# Choosing the biaxial strain in the (010) plane that gives Sr2HfTiO6 (Amm2) a wanted mean nearest-neighbour distance

The question is at which biaxial strain in the (010) plane the mean nearest-neighbour distance of Sr2HfTiO6 (Amm2) reaches 2.060 Å, within 0.001 Å. Calculations with PBEsol in VASP 6.6.1 answer it. We can run calculations at the following settings only: -2.4, -1.6, -0.8 and 0 %.

The first setting tried is 0 %. The calculation gives 2.072 Å. The current value is too high. From physics, stretching a crystal usually moves its atoms apart. The search therefore moves to -1.6 %. This run gives 2.060 Å. The result falls inside the tolerance. The search is complete.